Finding a crystal with a wanted maximum zone-centre phonon frequency without LO shift among crystals of space group Pm-3m

Which of 16 crystals of space group Pm-3m has a maximum zone-centre phonon frequency without LO shift of 823 cm⁻¹, within 40 cm⁻¹? We compute the maximum zone-centre phonon frequency without LO shift one candidate at a time with MACE-MPA-0 in MACE 0.3.16. The table lists the volume per atom of each candidate, taken from earlier calculations.

| candidate | volume per atom (Å³) |
|---|---|
| CaAl6 | 33.4 |
| LaB6 | 10.4 |
| Pb3PN | 24.4 |
| La3YN | 28.6 |
| CaB6 | 10.1 |
| CaGa6 | 30.7 |
| ScSn3N4 | 14.0 |
| BaB6 | 11.0 |
| Zn3PbTe4 | 27.4 |
| LaGa6 | 29.5 |
| Nb3AlN4 | 10.7 |
| Nb3MoN4 | 11.0 |
| V3InN4 | 10.2 |
| Sr7CaHf8O24 | 14.1 |
| BaCd3S4 | 24.5 |
| LaAl6 | 31.4 |

For crystals of space group Pm-3m, earlier results mostly pair a larger volume per atom with a lower maximum zone-centre phonon frequency without LO shift, and this guides the search.

First up is CaGa6: 361 cm⁻¹.

Too low. Next is Pb3PN, with the smaller volume per atom of 24.4 Å³, giving 79 cm⁻¹.

Pb3PN took the value further from the target despite its volume per atom, so the rule of thumb has limits here. We continue. Since the value is too low, we pick CaB6 with its smaller volume per atom (10.1 Å³) and obtain 1257 cm⁻¹.

A linear estimate from the last two results points to a volume per atom near 15.4 Å³, so we take Sr7CaHf8O24 (14.1 Å³), the nearest remaining, and get 836 cm⁻¹.

The result is within tolerance, so this is the crystal sought, and the search ends after four runs.